### Screening films that contain tantalum for a chosen density of states near the Fermi level

Among 11 films that contain tantalum, find one with a density of states near the Fermi level of 1.07 states/eV per atom (tolerance 0.03 states/eV per atom). Calculations: PBEsol in Quantum ESPRESSO 7.5, one candidate per run.

Earlier calculations give the mean nearest-neighbour distance of each candidate:

| candidate | crystal structure | film | mean nearest-neighbour distance (Å) |
|---|---|---|---|
| Ta2VC3(001) | Immm | 9.2 Å | 2.11 |
| TaC(11-20) | WC type | 6.0 Å | 2.11 |
| Ta2V(110) | I4/mmm | 6.7 Å | 2.64 |
| Ta2AsP(100) | Imm2 | 6.7 Å | 2.48 |
| Ta2NbCN2(010) | Amm2 | 18.3 Å | 2.07 |
| Ta3Mo3As2N4(10-10) | – | 7 Å, As at the surface | 2.21 |
| ZrTaC2(10-10) | R-3m | 4.6 Å | 2.09 |
| Ta2W2Mo(010) | Cm | 4.5 Å | 2.60 |
| Ta2V3Si(10-10) | P6_3/mmc | 12.7 Å | 2.51 |
| Ta2NbC3(10-10) | P-3m1 | 10.9 Å | 2.11 |
| TaNbCN(11-20) | R3m | 4.7 Å | 2.13 |

Going by past results for films that contain tantalum, those with a larger mean nearest-neighbour distance mostly show a higher density of states near the Fermi level, and the candidate is chosen accordingly.

1. First candidate Ta2NbCN2(010), result 0.38 states/eV per atom.
2. Too low. A larger mean nearest-neighbour distance should help, so the next candidate is Ta2W2Mo(010), with a mean nearest-neighbour distance of 2.60 Å. It gives 1.16 states/eV per atom.
3. A straight line through the last two results puts the target at a mean nearest-neighbour distance of about 2.54 Å. Closest among those left is Ta2V3Si(10-10) (2.51 Å), which gives 1.05 states/eV per atom.

This crystal fits, so the search stops.